The question is at which pressure the volume per atom of Nb3Pt (Pm-3n) reaches 16.9 Å³, within 0.1 Å³. Calculations with PET-OMat-S in UPET answer it. The available runs are limited to 0, 2, 4, 6 and 8 GPa.

At 0 GPa, the first run gives 17.6 Å³. So far the value is too high. It is known that pressure lowers the volume per atom. The search therefore moves to 2 GPa, which gives 17.4 Å³. The result moved the right way, not far enough. The search goes on to 4 GPa, which gives 17.2 Å³. The target is not yet reached, though the step went the right way. The next run at 6 GPa gives 17.1 Å³. A straight line through the last two points crosses the target at about 10.0 GPa. The run at 8 GPa, the nearest setting, gives 16.9 Å³. This meets the target of 16.9 Å³ within the tolerance. The search is complete.